## Matching a required maximum zone-centre phonon frequency without LO shift within crystals of three elements

Target: maximum zone-centre phonon frequency without LO shift of 293 cm⁻¹ (tolerance 6 cm⁻¹). Candidates: 12 crystals of three elements. Method: PBE, VASP 6.6.1, one candidate per run. For each candidate, the bulk modulus from earlier calculations is listed below.

<table>
<tr><th>candidate</th><th>bulk modulus (GPa)</th></tr>
<tr><td>CsKI2 (P-3m1)</td><td>9.18</td></tr>
<tr><td>ZnGa2Se4 (I-4)</td><td>36.86</td></tr>
<tr><td>SrCa2F6 (I4/mmm)</td><td>73.54</td></tr>
<tr><td>TaNbP2 (P-6m2)</td><td>193.44</td></tr>
<tr><td>InNi4Sb (P-6m2)</td><td>143.71</td></tr>
<tr><td>Hg3TeS2 (I-4m2)</td><td>44.47</td></tr>
<tr><td>ZrPtSi2 (Pmn2_1)</td><td>159.16</td></tr>
<tr><td>Li2AlTl (Heusler)</td><td>33.22</td></tr>
<tr><td>Zn4TeS3 (Cm)</td><td>59.24</td></tr>
<tr><td>NbNiSi (half-Heusler)</td><td>176.25</td></tr>
<tr><td>AlCo2Mo (P4/mmm)</td><td>216.68</td></tr>
<tr><td>Al3SbAs2 (I-4m2)</td><td>60.17</td></tr>
</table>

Trend used for selection, valid for crystals of three elements: a higher bulk modulus usually goes with a higher maximum zone-centre phonon frequency without LO shift, according to earlier results. TaNbP2 is calculated first. Result: 392 cm⁻¹. The value is too high. SrCa2F6, whose bulk modulus is lower at 73.54 GPa, is calculated next and gives 391 cm⁻¹. Since the value is above the target, CsKI2 is chosen for its lower bulk modulus (9.18 GPa). Result: 105 cm⁻¹. Linear estimate from the last two results: bulk modulus ≈ 51.49 GPa. Nearest remaining candidate: Hg3TeS2 (44.47 GPa), result 232 cm⁻¹. Fitting a straight line to the last two points gives a bulk modulus of about 61.42 GPa. Al3SbAs2, at 60.17 GPa, is the nearest match left. It yields 358 cm⁻¹. A straight line through the last two results puts the target at a bulk modulus of about 52.07 GPa. Of the candidates left, Zn4TeS3 comes nearest, at 59.24 GPa, and it gives 293 cm⁻¹. The result matches 293 cm⁻¹, so this crystal is the one sought. The search ends after six runs.